We determine at what biaxial strain in the (0001) plane the mean nearest-neighbour distance of SrZrN2 (R-3m) comes to 2.3102 Å within a tolerance of 0.0010 Å. The calculations are carried out with LDA in VASP. Within the present set of calculations, the setting can take only the values -2.4, -1.6, -0.8 and 0 %, and values in between are not accessible.

Starting at 0 %, we obtain 2.3373 Å. As the current result is too high and stretching a crystal usually moves its atoms apart, the search continues on the side this indicates, with -1.6 %. That run gives 2.3191 Å.

The linear estimate from the last two runs places the target at roughly -2.38 %, so the next run is made at -2.4 %, the nearest setting available. It gives 2.3102 Å. That is close enough to the target, so the search stops at this point, having taken three runs.

The runs described above are listed in the table below in the order in which they were carried out.

| strain (%) | mean nearest-neighbour distance (Å) |
|---|---|
| 0 | 2.3373 |
| -1.6 | 2.3191 |
| -2.4 | 2.3102 |